**Search among crystals of two elements for a set cohesive energy**

This entry records a search among 11 crystals of two elements for one with a cohesive energy of 4.68 eV/atom, within 0.07 eV/atom. Candidates are calculated one after another with r2SCAN, using VASP 6.6.1.

The mean nearest-neighbour distance of each candidate, known from earlier calculations, is listed below.

```
candidate    structure  mean nearest-neighbour distance (Å)
BP         zinc blende                               1.9624
GaP           wurtzite                               2.3570
SnS2             I-42d                               2.4111
AlP           P4_2/mnm                               2.3522
BSb           wurtzite                               2.2702
BAs           wurtzite                               2.0671
CN                Pnnm                               1.4285
SiS2            rutile                               2.2200
CaF2            rutile                               2.2504
MgO           wurtzite                               1.9683
BaO2            I4/mmm                               1.8891
```

The choice is guided by earlier results for crystals of two elements: in these, the cohesive energy is mostly lower where the mean nearest-neighbour distance is larger.

1. The search starts with SiS2, which gives 3.90 eV/atom.
2. Too low, so BP is chosen next for its smaller mean nearest-neighbour distance of 1.9624 Å. Its result is 5.27 eV/atom.
3. Drawing a straight line through the two latest results gives a mean nearest-neighbour distance of about 2.0733 Å. BAs, with 2.0671 Å, is the nearest of those remaining and gives 4.62 eV/atom.

This crystal is therefore the one that was looked for, and no further candidates need checking.